Searching among crystals that contain bismuth for a target entropy at 298 K

Here the question was which of 10 crystals that contain bismuth reaches an entropy at 298 K of 37.59 J/(K·mol of atoms), to within 0.80 J/(K·mol of atoms). The candidates were done one after another with PBEsol in VASP.

We already have the mean nearest-neighbour distance of each candidate from previous calculations. They are:

```
candidate,structure,mean nearest-neighbour distance (Å)
Mg4Ag4BiSb3,P-43m,2.8009
Li9Bi2Sb,Immm,2.8341
NiBiSe,P2_13,2.5088
CsBiS2,R-3m,2.9902
Bi4Te3,R-3m,3.0946
Au2SnBi,P-6m2,2.8252
TaSiBi,P4/nmm,2.7288
SrBi3,Cu3Au type,3.5265
Ca3BiN,Pm-3m,2.6257
Y3ScNi4Bi4,P-43m,2.7248
```

Among crystals that contain bismuth, a larger mean nearest-neighbour distance has mostly gone with a higher entropy at 298 K in earlier results. I used that to guide the choice.

1. The first candidate is TaSiBi, and its entropy at 298 K comes out at 32.97 J/(K·mol of atoms).
2. The value is too low. Going to a larger mean nearest-neighbour distance leads to Au2SnBi at 2.8252 Å, which gives 51.93 J/(K·mol of atoms).
3. The value is too high. Going to a smaller mean nearest-neighbour distance leads to Mg4Ag4BiSb3 at 2.8009 Å, which gives 40.41 J/(K·mol of atoms).

So the search ends here with no hit. It is worth seeing how that conclusion is reached. The results and the guiding rule together say the wanted crystal should have a mean nearest-neighbour distance between 2.7288 Å and 2.8009 Å, and when I checked the candidates we had not run yet, none of them fell between those values. The closest result was Mg4Ag4BiSb3's, at 40.41 J/(K·mol of atoms).